The question addressed was at which strain along [110] under uniaxial stress the transverse strain of SrCaTi2O6 (I-42m) attains 0.11 %, within 0.02 %. It was answered by r2SCAN calculations performed with VASP 6.6.1. Runs are available at -1, -0.5, +0.5 and +1 % only.

Initially, +0.5 % was used, and −0.11 % was obtained. So far the result is too low. It is known that a crystal that is stretched in one direction usually shrinks across it. Accordingly, −0.5 % is chosen as the next setting, and 0.10 % is obtained. The tolerance is met, and the search is concluded with two runs in total.